Let's find which biaxial strain in the (0001) plane brings the band gap of MoS2 (P6_3/mmc) to 0.694 eV, within 0.007 eV. The calculations use LDA in VASP 6.6.1. Runs exist for -2, -1, 0, +1 and +2 %. Those are the only settings we can pick from.

At 0 %, the first calculation comes out at 0.725 eV.

The result is too high. To find out which direction helps, we make a second run at +1 %, which comes out at 0.690 eV. This result is within the tolerance, which ends the search.